**Finding a target minimum direct gap among crystals of space group P-4m2 that contain oxygen**

Sought here is a crystal among 10 crystals of space group P-4m2 that contain oxygen with a minimum direct gap of 3.5 eV, within 0.2 eV. Values come from PBE0@PBE in GPAW 26.7.0, one candidate at a time. Geometries come from an earlier relaxation with r2SCAN. Each candidate's mean atomic mass is known in advance and listed below.

```
candidate	mean atomic mass (u)
Zr3HfO8	48
Si3SnO8	28
LaTaO4	64
Mg3CdO4	31
Zn3CdO4	47
ZrSi3O8	25
Si3GeO8	24
TaAsO4	53
YTaO4	56
TaBiO4	76
```

Guiding the choice is a trend from earlier results for crystals of space group P-4m2 that contain oxygen: those with a higher mean atomic mass mostly have a smaller minimum direct gap.

Starting with Si3SnO8 gives 6.3 eV. Too high. Turning to a higher mean atomic mass, the next candidate is YTaO4 (56 u), which gives 5.4 eV. With the value too high, TaBiO4 is tried next for its higher mean atomic mass of 76 u. Result: 3.4 eV. This is the crystal that was looked for. It meets 3.5 eV, and the search needed three runs.